# Using shear strain between [0001] and [11-20] to steer Si3N4 (P31c) toward a chosen band gap

At which shear strain between [0001] and [11-20] does the band gap of Si3N4 (P31c) reach 4.45 eV, within 0.01 eV? We answer this with PBEsol calculations in VASP. We can only run the calculations at 0, +1.8, +3.6 and +5.4 %.

At 0 %, the first result is 4.54 eV. The value from the first run, made at the extreme setting, is too high. With only one direction left, we take +3.6 % next. The result is 4.45 eV. This is close enough to 4.45 eV: 4.45 eV at +3.6 %, found in two runs.